This entry seeks a crystal with a minimum direct gap of 2.0 eV, within 0.2 eV, among 15 crystals of three elements. Each candidate is calculated in turn with PBE, using CP2K 2026.2. Before these calculations, the structures were relaxed with PBEsol.

The candidates and their known mean atomic masses are listed here.

```
candidate,mean atomic mass (u)
Sc2GaN3 (I4/mmm),33.6
AlBP2 (P3m1),24.9
KMgF3 (cubic perovskite),24.1
Si3GeO8 (Fmm2),23.7
TiAl2Ru (F-43m),50.7
Sc3AlO6 (Cm),25.8
HfTi3O8 (P2/m),37.5
Cd3Te2Se (Cm),111.9
YVO4 (I4_1/amd),34.0
Ag2BiS3 (P2_1/c),86.8
ZrHfO4 (P2/c),55.6
BaFe2Se4 (P6_322),80.7
TiGeO3 (R-3),33.7
YNbO4 (P-4m2),41.0
Hf2GeO6 (P-3m1),58.4
```

The choice is guided by earlier results for crystals of three elements, in which a higher mean atomic mass is mostly accompanied by a smaller minimum direct gap.

Starting with Sc3AlO6, one obtains 3.8 eV. The result exceeds the target. The next candidate is therefore TiAl2Ru, whose mean atomic mass is higher at 50.7 u, and it yields 0.5 eV. From the last two results, a linear estimate suggests a mean atomic mass of about 39.4 u. The remaining candidate nearest to this is YNbO4 (41.0 u), giving 2.1 eV. That result is within the tolerance, and this crystal is therefore the one sought.